An electron affinity of 1.2 eV is wanted, within 0.1 eV. The candidates are 9 films with (11-20) faces that contain oxygen. Each is calculated in turn, with PBEsol in VASP 6.6.1.

For each candidate, mean nearest-neighbour distance has already been calculated. The results are given in the table.

```
candidate        crystal structure    film  mean nearest-neighbour distance (Å)
LaYO3(11-20)                  P3m1   7.6 Å                               2.2084
MgAlInO4(11-20)                R3m   6.6 Å                               1.9072
La2SeO2(11-20)               P-3m1   8.1 Å                               2.4326
LiBiO3(11-20)                 R-3c  10.8 Å                               1.9581
AlAuO2(11-20)                 R-3m   7.2 Å                               1.8942
InAgO2(11-20)                 R-3m   4.9 Å                               2.0409
LuYO3(11-20)                  P3m1   3.6 Å                               2.0716
GaInO3(11-20)                  R3c  10.5 Å                               1.9402
ScInO3(11-20)                  R3m   5.1 Å                               1.9927
```

It has been found for films with (11-20) faces that contain oxygen that, where the mean nearest-neighbour distance is larger, the electron affinity is mostly smaller. This guides the search.

A first calculation is made for MgAlInO4(11-20). It gives 4.0 eV.

The result is too high. A larger mean nearest-neighbour distance is therefore sought. LaYO3(11-20) is chosen (2.2084 Å), and it gives 1.3 eV.

The crystal sought has therefore been found.